At what biaxial strain in the (11-20) plane does the band gap of MgSiO3 (R-3) come to 6.5 eV, within 0.1 eV? The runs below, done with r2SCAN in VASP, answer this. Keep in mind that we can run it at -3, -1.5, 0, +1.5 and +3 %, and at no other setting.

At 0 %, the first calculation gave 7.1 eV.
That is too high, and from one run alone it isn't clear which way to go, so the second run was at −1.5 %. It gave 7.3 eV.
A linear estimate from the last two runs gives about +4.5 %. The next run was therefore at +3 %, the nearest available setting, with a result of 6.5 eV.
This result is close enough to 6.5 eV, so no further runs are needed. The search took three runs in total.